To determine the biaxial strain in the (0001) plane that gives Ge3N4 (P6_3/m) a volume per atom of 12.683 Å³ (within 0.050 Å³), I performed calculations with PBEsol in GPAW 26.7.0. Calculations are available only at the following settings: -1.2, 0, +1.2 and +2.4 %.

At 0 %, the starting point, the result is 12.554 Å³. The search has so far produced a value that is too low. As stretching a crystal usually gives it more volume, the setting to try next is +2.4 %. Its result is 13.027 Å³. Drawing a straight line through the two most recent points, I expect the target at about +0.7 %. The nearest setting I can use is +1.2 %, giving 12.786 Å³. The closest I can get is +1.2 %, which gives 12.786 Å³. The target of 12.683 Å³ lies between the results for 0 % and +1.2 %, neighbouring settings with no other available setting between them, and neither is within the tolerance. Joining the two results by a straight line, I find the target at about +0.7 %.